Which of 12 crystals of space group Cm has a band gap of 1.190 eV, within 0.100 eV? Candidates are calculated one at a time with PBEsol using ABINIT. Below is the mean atomic mass of each candidate, known before the search.

```json
[
  {"candidate": "SiSn", "mean atomic mass (u)": 73.4},
  {"candidate": "Ga7As2P3N2", "mean atomic mass (u)": 54.2},
  {"candidate": "GaAgTeSe", "mean atomic mass (u)": 96.0},
  {"candidate": "Al4GaAs2P3", "mean atomic mass (u)": 42.0},
  {"candidate": "GaInSbP", "mean atomic mass (u)": 84.3},
  {"candidate": "ZnCd4S5", "mean atomic mass (u)": 67.5},
  {"candidate": "In7As2P3N2", "mean atomic mass (u)": 76.8},
  {"candidate": "GaAlSb2", "mean atomic mass (u)": 85.1},
  {"candidate": "Sc2TiSiO7", "mean atomic mass (u)": 25.3},
  {"candidate": "ScAl3Ga2N6", "mean atomic mass (u)": 29.1},
  {"candidate": "GaInAsN", "mean atomic mass (u)": 68.4},
  {"candidate": "Al7As2P3N2", "mean atomic mass (u)": 32.8}
]
```

Among crystals of space group Cm, a higher mean atomic mass usually goes with a smaller band gap. The search uses this to pick the next candidate. Candidate one is ScAl3Ga2N6. Its calculated band gap is 3.132 eV. The value is too high. The next crystal, ZnCd4S5, has a higher mean atomic mass of 67.5 u. The result is 1.118 eV. This crystal reaches 1.190 eV within the tolerance. The search stops here.